**Setting the band gap of Ga2Ru (Fddd) through the biaxial strain in the (100) plane**

At what biaxial strain in the (100) plane does Ga2Ru (Fddd) reach a band gap of 0.61 eV, to within 0.02 eV? I run HSE06 calculations in the unnamed code to answer that. I can run the calculations at -2, -1, 0, +1 and +2 % and at no other settings.

My first run is at 0 %. It gives 0.57 eV. That falls short of the target, but one run alone does not show which way to go. At +2 % I get 0.37 eV. Wrong direction, so -1 %, on the other side, is next. It gives 0.66 eV. Although 0.61 eV falls between the results for the neighbouring settings -1 % and 0 %, neither of them comes within the tolerance, so the search ends without a match. Of the two, 0 % comes closest with 0.57 eV, and interpolating linearly between them puts the target near -0.4 %.